## Finding the biaxial strain in the (0001) plane that gives WTeSe (P-3m1) the right volume per atom

Calculations with SevenNet-0+D3(BJ) in SevenNet 0.13.0 are used to track down the biaxial strain in the (0001) plane at which the volume per atom of WTeSe (P-3m1) comes to 22.20 Å³, allowing a margin of 0.04 Å³. Runs are available at -1, 0, +1 and +2 % and at no other settings.

To begin with, a run at +1 % gives 22.68 Å³. So far the result is too high. Physics offers a guide here: stretching a crystal usually gives it more volume. Following that hint, the next run uses −1 % and yields 22.21 Å³. That falls inside the tolerance, which brings the search to a close.